### Tuning the mean nearest-neighbour distance of BeAu (P2_13) by thickness of a film with (001) faces

Using VASP and PBEsol, a series of runs was performed on BeAu (P2_13) to locate the thickness of a film with (001) faces at which its mean nearest-neighbour distance equals 2.38 Å within 0.01 Å. Runs can be carried out at 4.7, 7, 9.3 and 11.6 Å and at no other settings.

Starting at 4.7 Å, the calculation returns 2.32 Å.

With the first run at the outermost setting and its value too low, only settings on the opposite side are left to consider. The next run, at 9.3 Å, gives 2.38 Å. This result is close enough to the target, within the stated tolerance, and the search ends at this point.